In this exercise we look for the biaxial strain in the (0001) plane at which Al2AsP (P3m1) has a maximum zone-centre phonon frequency without LO shift of 397 cm⁻¹, within 1 cm⁻¹. The calculations are done with PBE in VASP. The setting cannot be varied freely here, because results can be obtained at 0, +1, +2 and +3 % and at no other values.

Starting at 0 %, we find 404 cm⁻¹. The value from the first run, made at an extreme setting, is too high. Because no setting lies further out on that side, the search must turn toward the others, and the next run, with +2 %, gives 397 cm⁻¹. The result is within the tolerance of the target, so we stop here, having made two runs.